Which of 10 crystals of space group P3m1 that contain sulfur has an effective hole mass of 0.386 mₑ, within 0.010 mₑ? Candidates are run in turn with optB88-vdW in SIESTA.

The minimum direct gap of each candidate is known from earlier calculations and is listed below.

```
candidate   minimum direct gap (eV)
Ga3InSeS3                     0.809
Ga3InSe2S2                    0.655
Ga2In2Se3S                    0.311
Zn6Te2Se3S                    0.376
Al4Se3S                       2.028
Zn3SeS2                       1.378
HgPbS2                        1.107
Mg2Cd2TeS3                    0.341
Zn2Cd3HgS6                    0.747
ZnBeS2                        3.278
```

For crystals of space group P3m1 that contain sulfur, earlier results link a larger minimum direct gap to a mostly larger effective hole mass. The next candidate is chosen on that basis.

Ga2In2Se3S is calculated first and gives 0.122 mₑ. Too low. Moving to a larger minimum direct gap, Zn3SeS2 (1.378 eV) is calculated and yields 0.390 mₑ. That matches the target of 0.386 mₑ, so this crystal is the one sought. The search is complete after two runs.